### Locating a target volume per atom for Hf2V3N5 (R-3m) by varying the biaxial strain in the (0001) plane

At what biaxial strain in the (0001) plane does the volume per atom of Hf2V3N5 (R-3m) come to 9.695 Å³, within a tolerance of 0.010 Å³? This is settled by calculations at the PBEsol level in VASP. Calculations are, however, available only at -0.8, 0, +0.8 and +1.6 %, so the answer must be drawn from these settings alone.

At -0.8 %, the calculation yields 9.532 Å³.

0 % is the setting taken next. The reasoning is straightforward: the value is at present too low, and stretching a crystal usually gives it more volume. At 0 % the calculation gives 9.618 Å³.

Taking the last two results to lie on a straight line gives an estimate of about +0.72 %, and the run is made at the nearest available setting, +0.8 %. It gives 9.700 Å³.

As this is within the tolerance of the target, the search is complete, having required three runs in all.